# Finding the pressure that gives Ga4As3P (Pm) a chosen change in volume per atom

This search uses PET-OMAD-S+D3(BJ) in UPET to find the pressure at which Ga4As3P (Pm) reaches a change in volume per atom of -1.90 % within 0.09 %. The available settings are 0.5, 1, 1.5 and 2 GPa. Any answer therefore has to be one of these values.

The first run, at 1 GPa, gives -1.30 %. We are above the target. To learn which way to go, we need a second run, and at 0.5 GPa it gives -0.67 %. The last two runs define a straight line, and it meets the target at about 1.48 GPa. Since 1.5 GPa is the nearest setting we can use, we run there and find -1.90 %. That is close enough to the target of -1.90 %, and no further runs were needed. In total the search took three runs.